Choosing the thickness of a film with (11-20) faces that gives Mg2CdHgTe4 (P3m1) its target band gap

Which thickness of a film with (11-20) faces gives Mg2CdHgTe4 (P3m1) a band gap of 1.4 eV, within 0.1 eV? Runs with PBEsol in the unnamed code settle this. Calculations can only be run at the following settings: 4.6, 6.9, 9.2 and 11.4 Å.

Run 1 at 9.2 Å: 1.7 eV. This is too high, and one run does not show which way to go, so a second run is made at 11.4 Å. It gives 1.4 eV. This falls within the tolerance, which ends the search.